Searching crystals of the Cu3Au type for a target elastic constant C44

We have 14 crystals of the Cu3Au type and want the one whose elastic constant C44 is 46 GPa, within 5 GPa. Each candidate gets its own MACE-MPA-0 calculation in MACE, one after another.

To start with, this is the volume per atom of each candidate from earlier calculations:

```
candidate  volume per atom (Å³)
GaFe3                     12.26
HfAl3                     16.89
SrSn3                     28.99
NiCu3                     11.72
LiPt3                     14.39
Co3Pd                     12.16
ZrAl3                     17.15
Ni3Au                     12.67
Ti3Pd                     16.34
NbRh3                     14.96
LaSn3                     27.65
TiAl3                     15.53
LaGa3                     22.32
Co3Pt                     12.26
```

For crystals of the Cu3Au type, earlier results show that the volume per atom and the elastic constant C44 mostly move in opposite directions, with a larger volume per atom going along with a lower elastic constant C44, and that guides the search.

Beginning with Ni3Au, we get an elastic constant C44 of 106 GPa.

We're above the target, so we pick LaGa3, whose volume per atom of 22.32 Å³ is larger. That gives 44 GPa.

That settles it: this crystal is the one we were looking for.